# Which of the crystals of space group P3m1 has the wanted bulk modulus

We are looking for a crystal among 12 crystals of space group P3m1 whose bulk modulus is 264 GPa, give or take 9 GPa. Each candidate is calculated separately with PET-OMAD-S in UPET. For each candidate, the formation energy is known from previous calculations:

```
candidate     formation energy (eV/atom)
InAu2Sb3                          0.1422
CuAsS2                           -0.1676
Al6PN5                           -1.1900
AlIn2AsP2                        -0.2832
ScGa2In3N6                       -0.4423
ZrHfNbN3                         -1.6998
Ge2SnPb3                          0.2351
In3Sb2As                         -0.0975
TaNb3Si2C6                        0.0445
ScAl2N3                          -1.4804
Zn2CdHgSe2S2                     -0.5501
TaNbC2                           -0.6619
```

For crystals of space group P3m1, earlier results suggest that the formation energy and the bulk modulus move in opposite directions: a higher formation energy mostly means a lower bulk modulus. The choice of candidate follows this rule.

Our first candidate, CuAsS2, gives a bulk modulus of 90 GPa. We are below the target. The next crystal, ScAl2N3, has a lower formation energy (-1.4804 eV/atom) and gives 172 GPa. The value is below the target, so we go to a lower formation energy. ZrHfNbN3, with -1.6998 eV/atom, gives 259 GPa. That matches the target within the tolerance, and the search ends with this crystal.